Share of Ga replaced by Ge as a control on the distance to the site's neighbours of GaAlN2 (R-3m)

We search for the share of Ga replaced by Ge that brings the distance to the site's neighbours of GaAlN2 (R-3m) to 2.1179 Å within 0.0020 Å, using r2SCAN in the unnamed plane-wave code. Runs are available at 0, 6.25, 12.5 and 25 % and at no other setting.

A first calculation at 25 % gives 2.1365 Å. The opening run at the edge of the range returns a value above the target. That leaves settings on one side only, and 12.5 % comes next, with a result of 2.1182 Å. This is within the tolerance, so the search ends.